Searching crystals of space group Cm for a given formation energy

Which of the 9 crystals of space group Cm has a formation energy of −1.16 eV/atom, give or take 0.03 eV/atom? I checked one candidate at a time with PBE calculations in Quantum ESPRESSO 7.5. From calculations done before, the volume per atom of each candidate is as follows:

```json
[
  {"candidate": "La2SiGeO7", "volume per atom (Å³)": 15.6},
  {"candidate": "Ti2Nb3CrN6", "volume per atom (Å³)": 10.1},
  {"candidate": "MnH4BrClO2", "volume per atom (Å³)": 15.3},
  {"candidate": "AlIn2As2P", "volume per atom (Å³)": 26.3},
  {"candidate": "Hg2SeS", "volume per atom (Å³)": 28.8},
  {"candidate": "Hf2Ta3WC6", "volume per atom (Å³)": 11.5},
  {"candidate": "Y2In3BAs6", "volume per atom (Å³)": 26.8},
  {"candidate": "CoNi2RuSi8", "volume per atom (Å³)": 13.6},
  {"candidate": "B4PN3", "volume per atom (Å³)": 7.3}
]
```

Among crystals of space group Cm, a larger volume per atom has mostly gone with a higher formation energy in earlier results. That steered which candidate I picked next.

I started with CoNi2RuSi8, which gave −0.38 eV/atom. With the result too high, Ti2Nb3CrN6 came next because of its smaller volume per atom (10.1 Å³). It gave −1.15 eV/atom. That puts it within the tolerance, so I stopped the search with this crystal.